Adjusting share of K replaced by Rb to reach a set Debye temperature for KBr (rock salt)

Objective: a Debye temperature of 152.1 K ± 2.0 K for KBr (rock salt), reached by adjusting the share of K replaced by Rb. Method: PET-OMAD-S, run in UPET 0.3.1. Calculations are restricted to the settings 0, 25, 50, 75 and 100 %.

A first run at 0 % gives a value of 169.1 K.

With 50 %, the next run gives 151.4 K. This follows from the first run, which used the outermost setting and returned a value that was too high, so only one side of the range was left to search. This agrees with the target within tolerance, which ends the search.